The aim is to find, among 13 crystals of two elements, one with a density of 12.89 g/cm³, within 0.30 g/cm³. Candidates are calculated one by one with PBE in SIESTA. Candidates with their known mean atomic mass:

| candidate | structure | mean atomic mass (u) |
|---|---|---|
| NbH2 | fluorite | 32 |
| WSe3 | P4/nmm | 105 |
| PdPt | P4/mmm | 151 |
| AgMo | P4/nmm | 102 |
| TiO2 | P6_3/mmc | 27 |
| HfH2 | fluorite | 60 |
| Zr3N2 | R-3c | 60 |
| CdAs | wurtzite | 94 |
| TaGa3 | I4/mmm | 98 |
| V3Al | Pm-3n | 45 |
| OsMo3 | Pm-3n | 120 |
| NaAu2 | cubic Laves | 139 |
| Mo3Ge | Pm-3n | 90 |

In earlier results for crystals of two elements, mean atomic mass and density mostly rise together. A candidate with a higher mean atomic mass is therefore expected to have a higher density. Starting with V3Al gives 5.34 g/cm³. That is too low, so the next candidate has a higher mean atomic mass: OsMo3, at 120 u. It gives 12.75 g/cm³. A match. Search finished after two runs.